**Matching a target ionisation energy within a set of films with (110) faces**

We search 10 films with (110) faces for an ionisation energy of 3.6 eV, within 0.1 eV, and calculate the ionisation energy for one candidate at a time with PBE in CP2K. For the geometry, we rely on a prior relaxation with PBEsol.

The table below lists the band gap for each candidate, taken from earlier calculations.

```
candidate     crystal structure             film  band gap (eV)
SiS2(110)                 I-42d            9.7 Å           2.43
YAl2N3(110)              Cmc2_1           15.0 Å           2.20
GaP(110)            zinc blende           15.4 Å           1.10
TiO2(110)              I4_1/amd            8.0 Å           2.60
Mg3ZnO4(110)             P4/mmm            4.2 Å           2.33
Mg2P2O7(110)               C2/m            5.0 Å           4.50
SiGe(110)           zinc blende  3.9 Å, H-capped           2.28
HgS(110)            zinc blende            4.2 Å           1.28
Sc4GaN5(110)               C2/m           11.9 Å           0.74
NaCl(110)             rock salt           11.9 Å           4.32
```

To choose the next candidate, I rely on earlier results for films with (110) faces: those with a larger band gap mostly have a higher ionisation energy.

For the first candidate, GaP(110), we obtain 5.3 eV. With the result above the target, we turn to a smaller band gap. The candidate Sc4GaN5(110) has a band gap of 0.74 eV and gives 3.5 eV. The search stops here, after two runs, because this crystal meets the target closely enough.